### Tuning the minimum direct gap of SiO2 (rutile) by strain along [110] under uniaxial stress

This protocol describes a search for the strain along [110] under uniaxial stress at which the minimum direct gap of SiO2 (rutile) equals 4.79 eV within 0.01 eV. All runs use PBEsol in FLEUR MaX-R8.1. The calculations used structures that had first been relaxed with PBE. No settings other than -1.2, 0, +1.2 and +2.4 % can be used for a run.

At +1.2 %, the first calculation gives 4.89 eV. The value is above the target. A single run does not show the direction, so we try 0 % next and obtain 4.99 eV. A straight line through the last two runs reaches the target at about +2.4 %. The nearest available setting is +2.4 %, which gives 4.79 eV. This lies within the tolerance around the target of 4.79 eV, so the search ends after three runs.